The aim is to determine the pressure at which the Young's modulus of TaAs (I4_1md) reaches 291.8 GPa to within 2.0 GPa. The question is addressed through calculations with PBEsol in VASP 6.6.1. Runs were possible at 0, 4, 8 and 12 GPa only, and the discussion below is confined to these settings.

Beginning at 4 GPa, the first run returns 268.2 GPa.

This value is below the target, and a single run does not reveal in which direction the setting should change. A second calculation is therefore made at 12 GPa, giving 292.6 GPa. The result agrees with the target of 291.8 GPa to within the tolerance, so no further runs are required.